The aim is to find the biaxial strain in the (0001) plane that brings the strain normal to the plane of TaAs (WC type) to 2.026 %, to within 0.200 %. Each run is a calculation with PET-MAD-S 1.6 in UPET. Calculations are available only at -3, -1.5, +1.5 and +3 %.

The search begins at -1.5 %, which gives 1.022 %. So far the value is too low. It is known that a crystal that is stretched in a plane usually gets thinner across it, and this points to -3 % as the next setting. The calculation there gives 2.090 %.

Since the value is now within the tolerance, no further runs are needed. The search took two runs in all. To hit exactly 2.026 %, interpolation between the runs suggests a setting of about -2.91 %.